This exercise finds the share of Pb replaced by Zn giving PbS (rock salt) a density of 7.39 g/cm³, within 0.10 g/cm³. All runs are r2SCAN calculations in VASP. The calculations can be set up for the following settings and no others: 0, 25, 50, 75 and 100 %.

At 100 %, the first calculation yields 4.99 g/cm³. The first result, taken at an end of the range, was too low. This leaves only one direction open. Running with 75 % gives 5.82 g/cm³.

A straight line through the last two points hits the target at about 28 %. At 25 %, the closest available, we obtain 6.93 g/cm³. From the last two runs, a linear estimate gives roughly 4 %. The nearest setting is 0 %, with a result of 7.45 g/cm³. This meets the target of 7.39 g/cm³ within the tolerance, and the search stops.

Below, the runs described above are listed in the order they were made.

| share replaced (%) | density (g/cm³) |
|---|---|
| 100 | 4.99 |
| 75 | 5.82 |
| 25 | 6.93 |
| 0 | 7.45 |